This search looked for the share of Cd replaced by Zn that gave CdS (zinc blende) a Poisson's ratio of 0.253, within 0.008. The Poisson's ratio was calculated with Stillinger-Weber, using LAMMPS. Calculations could be done only for the settings 0, 25, 50, 75 and 100 %, and no values between or beyond these were available.

The first setting tried was 75 %, and the result was 0.317. The value was above the target. Since one run could not show the direction, a second run was made at 25 %, which gave 0.251. This met the target of 0.253 within the tolerance, so the search was complete. Interpolating between the runs, exactly 0.253 would have been reached at about 26.5 %.